### Pressure as a control parameter for the minimum direct gap of Sc2AlGaO6 (Cm)

The aim here is to find the pressure at which the minimum direct gap of Sc2AlGaO6 (Cm) equals 4.2 eV to within 0.1 eV. The calculations use PBE as implemented in Quantum ESPRESSO 7.5. Calculations are available only at 0, 2.5, 5 and 7.5 GPa.

The search starts at 0 GPa, where the result is 3.7 eV. A value that is too low at the extreme setting of the range leaves only one direction open. The search continued with 5 GPa and obtained 4.0 eV.

A linear estimate from the last two runs places the target near 8.3 GPa. The closest setting that can be used is 7.5 GPa, and it yields 4.2 eV. The value falls within the tolerance, which ends the search after three runs.